**On the biaxial strain in the (10-10) plane needed for a given volume per atom in CoNiSi4 (R-3m)**

Which biaxial strain in the (10-10) plane gives CoNiSi4 (R-3m) a volume per atom of 12.43 Å³, within 0.03 Å³, is determined here by calculations with PBEsol in VASP 6.6.1. Runs could be performed at -2, -1, 0, +1 and +2 % and at no other settings.

At 0 %, the first run yields 12.66 Å³. The value so far was too high. Since stretching a crystal usually gives it more volume, the next run moved to -2 %, which gave 12.37 Å³. Since the results at -2 % and 0 % bracket the target, -1 %, which lies between them, comes next and gives 12.51 Å³. Although the results for -2 % and -1 % enclose the target of 12.43 Å³, neither lies within the tolerance, and no setting between them is available. The nearer one, -2 %, gives 12.37 Å³. Interpolating linearly suggests a setting of about -1.6 %.

Below, each of the runs described in this section is listed in the order in which it was made.

| strain (%) | volume per atom (Å³) |
|---|---|
| 0 | 12.66 |
| -2 | 12.37 |
| -1 | 12.51 |